Among 10 crystals of space group Fm-3m, one with a band gap of 4.72 eV, within 0.20 eV, is sought. Calculations use r2SCAN in the unnamed code, for one candidate at a time.

The shortest interatomic distance of each candidate is known from earlier calculations. The values are listed below.

| candidate | shortest distance (Å) |
|---|---|
| Ca2Si | 3.10 |
| Rb3AsF6 | 2.05 |
| K2PtH6 | 1.64 |
| Be2Si | 2.29 |
| MoTe2 | 2.88 |
| KRb2TlF6 | 2.16 |
| K2NaYF6 | 2.15 |
| Ba2TaBiO6 | 1.99 |
| WSe2 | 2.71 |
| Mg2Si | 2.74 |

In earlier results for crystals of space group Fm-3m, the shortest interatomic distance and the band gap mostly move in opposite directions. A larger shortest interatomic distance thus points to a smaller band gap. This guides the choice.

First comes KRb2TlF6. Its result is 4.49 eV.

The result is too low. We turn to a smaller shortest interatomic distance and choose Rb3AsF6 (2.05 Å). It yields 4.59 eV.

This crystal meets the target of 4.72 eV. No more candidates need testing.